### Selecting a crystal by effective hole mass from single layers that contain selenium

Among 8 single layers that contain selenium, one with an effective hole mass of 0.729 mₑ, within 0.030 mₑ, was sought by calculating candidates in sequence with the unnamed code and PBEsol.

Earlier calculations provide the following values of the band gap for the candidates.

```
candidate,band gap (eV)
Pb2SeSO6,3.580
As6Te4Se4S,0.753
In2Bi2Te5Se,0.550
PtSnSe2S2,0.722
In5SbSe9,0.424
Sc2Bi2Te5Se,1.071
ScBiSb2Se6,0.777
ZrSeS,0.414
```

Earlier results show a tendency among single layers that contain selenium: a larger band gap mostly goes with a larger effective hole mass. This served as a guide for the choice.

1. A first calculation for Pb2SeSO6 gave 6.638 mₑ.
2. With the result too high, a smaller band gap was called for, and ScBiSb2Se6 (0.777 eV) came next, giving 0.873 mₑ.
3. From the last two results, a linear estimate pointed to a band gap of about 0.707 eV. Among the remaining candidates, PtSnSe2S2 was closest, with 0.722 eV, and its result was 0.369 mₑ.
4. The value was too low. As6Te4Se4S has a larger band gap (0.753 eV) and gave 0.415 mₑ.

The search produced no crystal with the desired property. The closest value, 0.873 mₑ, was obtained for ScBiSb2Se6. According to the computed results and the selection rule, a suitable crystal should have a band gap between 0.753 eV and 0.777 eV, but none of the candidates still untried has a band gap in that range.